Using VASP with PBEsol, we locate the share of S replaced by Te at which Mg2SeS (R-3m) reaches a lattice parameter a of 3.757 Å to within 0.010 Å. The available settings are limited to 0, 25, 50, 75 and 100 %.

Our starting point is 25 %, with a result of 3.830 Å.

Since one run alone does not reveal the direction and the value is too high, we try 75 % next and obtain 3.960 Å.

The value moves away from the target. We therefore turn to 0 %, on the opposite side, and obtain 3.757 Å.

This lies within the tolerance of the target, and the search ends here.